**Dependence of the Fermi velocity of ScIn3 (Cu3Au type) on the biaxial strain in the (001) plane and search for a target value**

Runs at different values of the biaxial strain in the (001) plane were performed with PBEsol in SIESTA 5.4.2 in order to bring the Fermi velocity of ScIn3 (Cu3Au type) to 5.844 ×10⁵ m/s, within 0.010 ×10⁵ m/s. Runs are possible at -2, -1, 0, +1 and +2 % only, and no other settings were considered.

A first run at 0 % gives 5.974 ×10⁵ m/s. As the value is too high and one run gives no indication of the direction to take, the calculation is repeated at +2 %, yielding 6.055 ×10⁵ m/s. The direction of the last step proved wrong. A calculation at -2 %, on the other side, gives 5.842 ×10⁵ m/s. This is within the tolerance of the target, 5.844 ×10⁵ m/s, and the search was ended after three runs. The setting that would give exactly 5.844 ×10⁵ m/s is estimated by interpolation to be about -1.97 %.